**Finding the pressure for a set minimum direct gap in CsCdCl3 (cubic perovskite)**

Here, MS2 calculations in GPAW 26.7.0 locate the pressure that gives CsCdCl3 (cubic perovskite) a minimum direct gap of 2.98 eV to within 0.01 eV. A separate method, r2SCAN, supplies the relaxed crystal structures used here. Only the settings 0, 0.5, 1 and 1.5 GPa are available for this search.

The search begins at 0 GPa, which yields 2.86 eV. The first result, from a setting at the end of the range, lies below the target. The remaining settings all lie on one side, and the search picks 0.5 GPa from them. This run returns 2.92 eV. A straight line through the two latest results meets the target near 1.00 GPa. The closest available setting is 1 GPa, which gives 2.98 eV. This lies within the tolerance, so the search stops here.